### Search for a specified maximum zone-centre phonon frequency without LO shift among crystals of space group P-43m

The task is to identify which of 9 crystals of space group P-43m has a maximum zone-centre phonon frequency without LO shift of 336 cm⁻¹, within 20 cm⁻¹. The maximum zone-centre phonon frequency without LO shift is calculated for one candidate at a time with r2SCAN in the unnamed code. For each candidate, the mean nearest-neighbour distance is already known from previous calculations and is listed below.

| candidate | mean nearest-neighbour distance (Å) |
|---|---|
| Zn3CdS4 | 2.37 |
| Nb4GeC3 | 2.16 |
| Ge3C5 | 1.78 |
| NbAu3Se4 | 2.54 |
| Hf3TiO8 | 1.99 |
| Mg3CdTe4 | 2.80 |
| Ta3SiGe4 | 2.46 |
| Zn4SeS3 | 2.35 |
| Ga3AlAs4 | 2.45 |

Among crystals of space group P-43m, a larger mean nearest-neighbour distance has in earlier results mostly gone with a lower maximum zone-centre phonon frequency without LO shift. The choice of candidates is guided accordingly. The first candidate is Hf3TiO8, whose maximum zone-centre phonon frequency without LO shift comes out as 750 cm⁻¹. Since the result exceeds the target, the next candidate should have a larger mean nearest-neighbour distance. This is NbAu3Se4 (2.54 Å), which gives 265 cm⁻¹. Using a linear estimate from the last two results, the target corresponds to a mean nearest-neighbour distance of about 2.46 Å. Ta3SiGe4 is closest with 2.46 Å, and its calculation yields 301 cm⁻¹. From a straight line through the previous two results, the target should lie at a mean nearest-neighbour distance of about 2.38 Å. The nearest remaining crystal, Zn3CdS4 at 2.37 Å, gives 324 cm⁻¹. This is the crystal in question, and no further candidates are examined.